Crystal selection by volume per atom among crystals of space group Fm-3m

Objective: identify which of 12 crystals of space group Fm-3m has a volume per atom of 10.5 Å³, within 1.0 Å³. The volume per atom is calculated for one candidate at a time with PBE in VASP. For guidance, the previously known mean atomic mass of each candidate is listed.

| candidate | mean atomic mass (u) |
|---|---|
| Zr6In16Co6Rh | 97.96 |
| Ca2TiPbO6 | 43.12 |
| V6Ga16Pd7 | 74.70 |
| Ba2GdSbO6 | 64.97 |
| Na3Sb | 47.68 |
| FeSn2H6 | 33.26 |
| Ba2MgIrO6 | 58.72 |
| Rb2CdHgF6 | 59.79 |
| Cs2ScCuI6 | 113.57 |
| ScTaPb2O6 | 73.63 |
| Cs2LiLaI6 | 117.31 |
| Sr2MgIrO6 | 48.78 |

For crystals of space group Fm-3m, earlier results indicate that mean atomic mass and volume per atom mostly rise together: a higher mean atomic mass goes with a larger volume per atom. This relation is used to select candidates. The search begins with Rb2CdHgF6, which gives 19.0 Å³. Above target. Selecting a lower mean atomic mass: Ca2TiPbO6, mean atomic mass 43.12 u, result 13.4 Å³. Linear estimate: target at mean atomic mass ≈ 34.49 u. Nearest remaining candidate: FeSn2H6, mean atomic mass 33.26 u. Result: 10.4 Å³. This crystal is the one sought, and the search ends.